For CsSnI2Br (P4/mmm), the strain along [100] under uniaxial stress is to be found at which the density equals 4.450 g/cm³ to within 0.006 g/cm³. The question is answered by calculations with PBEsol, using GPAW 26.7.0. No settings other than -1.5, -0.75, 0, +0.75 and +1.5 % were considered in the calculations.

The value obtained in the first run, at 0 %, is 4.424 g/cm³. The next run used −1.5 %, which gave 4.488 g/cm³. This setting was chosen on the side indicated by physics, since stretching a crystal usually lowers its density and the preceding value was too low. A linear estimate through the last two results gives about −0.61 %. The closest available setting, −0.75 %, is used next and yields 4.452 g/cm³. This value lies within the tolerance, so the search was concluded after three runs.